The task was to determine at which share of W replaced by Ta W2Mo (Fmmm) has a lattice parameter a of 3.30 Å to within 0.01 Å. I answered it with SevenNet-0 runs in SevenNet 0.13.0. I can only run calculations at the following settings: 0, 25, 50, 75 and 100 %.

Starting point: 25 %, result 3.19 Å.

The value is below the target. To find the direction, I tried 0 %, which gave 3.17 Å.

The direction was wrong, so the next run was at 50 %. It gave 3.23 Å.

That moved toward the target but fell short. Going further, to 75 %, gave 3.26 Å.

The value moved the right way, but not enough. The next run, at 100 %, gave 3.30 Å.

The result lies within the tolerance of the target, so no further runs are needed.

The table below lists all runs described above in the order in which I made them.

```
share replaced (%),a (Å)
25,3.19
0,3.17
50,3.23
75,3.26
100,3.30
```